## Determination of the pressure that gives MgZnO2 (P3m1) a specified lattice parameter c

Calculations with PET-OMat-S in UPET are used to find the pressure that brings the lattice parameter c of MgZnO2 (P3m1) to 10.412 Å within 0.010 Å. Calculations are available only at the following settings: 0, 2.5, 5, 7.5 and 10 GPa.

The search begins at 0 GPa, which gives 10.556 Å. At this stage the result is too high. It is known that pressure usually shortens the lattice parameters. The search therefore moves to 2.5 GPa, where the value is 10.480 Å.

The linear estimate based on the last two runs is approximately 4.7 GPa. The closest setting that can be used is 5 GPa, and it yields 10.407 Å. The result agrees with the target of 10.412 Å within the tolerance, so no further runs are needed.